# Screening films that contain aluminium for a target ionisation energy

Calculations with revPBE+D3(BJ) in CP2K 2026.2 are carried out on 11 films that contain aluminium, one at a time, to find one with an ionisation energy of 5.77 eV, within 0.05 eV. The geometries were taken from an earlier relaxation carried out with PBEsol. Values of the band gap from earlier calculations are available for each candidate and are shown in the table below.

| candidate | crystal structure | film | band gap (eV) |
|---|---|---|---|
| Al5SbAs4(11-20) | R3m | 8.2 Å | 0.965 |
| AlIn2BN4(100) | I-4 | 11.4 Å | 0.372 |
| GaAlAs2(11-20) | R3m | 10.1 Å | 0.797 |
| Al2Ga2InAs5(100) | I-4m2 | 4.1 Å | 1.452 |
| Al2O3(0001) | R-3c | 10.8 Å | 4.995 |
| AlIn4Sb2P3(010) | Cm | 4.3 Å | 1.587 |
| La2AlGaO6(100) | I4/m | 10.8 Å | 3.412 |
| AlIn2Cu3O6(100) | C2/m | 14.1 Å | 0.203 |
| AlInBAs3(100) | Imm2 | 3.8 Å | 0.609 |
| AlCuTe2(11-20) | P3m1 | 8.5 Å | 0.936 |
| GaAlP2(010) | Pmc2_1 | 6.7 Å | 1.853 |

In earlier results for films that contain aluminium, those with a larger band gap have mostly shown a higher ionisation energy. The search makes use of this relation when selecting candidates. The first candidate is La2AlGaO6(100), whose ionisation energy comes out as 6.06 eV. The value lies above the target. The search therefore moves to AlIn4Sb2P3(010), whose band gap of 1.587 eV is smaller, and obtains 5.19 eV. The value lies below the target. The search therefore moves to GaAlP2(010), whose band gap of 1.853 eV is larger, and obtains 5.49 eV. The search ends without a match. Based on the results so far and the rule that guided the search, the wanted crystal should have a band gap between 1.853 eV and 3.412 eV, but none of the remaining candidates falls in that interval. After three runs, the closest result was that of GaAlP2(010), at 5.49 eV.